Which pressure brings the mean nearest-neighbour distance of Ge2TeS (P4/mmm) to 2.837 Å, within 0.004 Å, was established by successive rVV10 calculations with VASP. Only the settings 0, 1.5, 3 and 6 GPa can be examined, as the runs are restricted to these values.

The value obtained at 0 GPa, the starting point, is 2.928 Å. It is known that pressure usually brings the atoms closer together. As the result so far was too high, the search continued with 3 GPa, yielding 2.879 Å. Drawing a straight line through the last two points suggests a setting of about 5.6 GPa. The calculation at 6 GPa, the nearest possible value, gives 2.838 Å. That result falls within the tolerance, which brought the search to an end.